This page records a search for the biaxial strain in the (111) plane that gives HfV2O7 (Pa-3) a band gap of 2.514 eV, within 0.004 eV. All runs were made with PBEsol in VASP 6.6.1. No settings other than 0, +0.8, +1.6 and +2.4 % are accessible for the runs.

The search is started at 0 %, where 2.600 eV results. Too high a value was returned by the first run, made at an extreme setting. This left settings on a single side, of which +0.8 % was taken next. It gave 2.581 eV. The value moved toward the target without reaching it. Going further, to +1.6 %, gives 2.551 eV. The linear estimate from the last two runs is about +2.59 %. At +2.4 %, the closest setting available, 2.513 eV is obtained. The target of 2.514 eV is reached within the tolerance. No further settings were tried.